The goal is a crystal with a formation energy of -1.2552 eV/atom. A deviation of up to 0.0300 eV/atom is accepted. There are 9 crystals that contain selenium to choose from. We calculate them one by one with PBEsol in VASP. The known mean atomic mass of the candidates is as follows.

```
candidate              mean atomic mass (u)
Li2HgSiSe4 (Aem2)                        70
Cd3Te2Se (P3m1)                         112
Ge2Bi2Te3Se2 (Cm)                       123
Sn4Pb2TeSe2S3 (Cm)                      106
ZrHfSeO3 (Pmm2)                          66
Rb3Ga4TlTe4Se4 (C222)                    98
Cd4TeSe3 (P6_3mc)                       102
TiSn3Te2Se2S4 (C2/m)                     79
Y2SeC (R-3m)                             67
```

In earlier results for crystals that contain selenium, the mean atomic mass and the formation energy mostly rise together. A higher mean atomic mass thus points to a higher formation energy. This guides the choice. The search begins with Li2HgSiSe4, which gives a formation energy of -0.7052 eV/atom. The value exceeds the target. A lower mean atomic mass is called for. ZrHfSeO3 has 66 u and gives -2.8424 eV/atom. The last two results suggest, on a straight line, a mean atomic mass of about 69 u. So Y2SeC comes next, with 67 u. It gives -1.2350 eV/atom. This is the crystal that was looked for. The search took three runs.